## Search among films that contain beryllium for a target electron affinity

This section searches 10 films that contain beryllium for an electron affinity of 2.12 eV, within 0.10 eV. Calculations are done individually with GPAW 26.7.0, using PBE. The input structures were relaxed with PBEsol prior to this work.

Values of band gap for each candidate, from earlier calculations, are listed below.

| candidate | crystal structure | film | band gap (eV) |
|---|---|---|---|
| Mg4Be2Ge3(111) | – | 11 Å, Be at the surface | 0.22 |
| LiBeBO3(010) | P-1 | 11.9 Å | 4.61 |
| BeGeAs2(11-20) | P3m1 | 3.8 Å | 1.52 |
| BeSnP2(110) | I-42d | 5.7 Å | 0.21 |
| BeCdSeS(11-20) | R3m | 5.8 Å | 2.30 |
| BeTe(110) | zinc blende | 17.8 Å | 1.56 |
| MgBeO2(11-20) | P3m1 | 4.5 Å | 3.31 |
| Mg2BeSi3N6(110) | – | 10 Å, Be at the surface | 2.80 |
| ZnBeS2(11-20) | R3m | 9.0 Å | 2.69 |
| BeO(11-20) | wurtzite | 5.4 Å | 6.50 |

Earlier results for films that contain beryllium show that those with a larger band gap mostly have a smaller electron affinity. This guides the choice of candidates.

The search starts with BeCdSeS(11-20), which gives 3.70 eV. The result exceeds the target. The next candidate has a larger band gap: LiBeBO3(010) (4.61 eV), which gives 1.05 eV. From a straight line through the two most recent results, the target lies at a band gap of about 3.68 eV. The next run is therefore MgBeO2(11-20) (band gap 3.31 eV), giving 2.13 eV. The result matches the target, which identifies this crystal as the one sought and ends the search.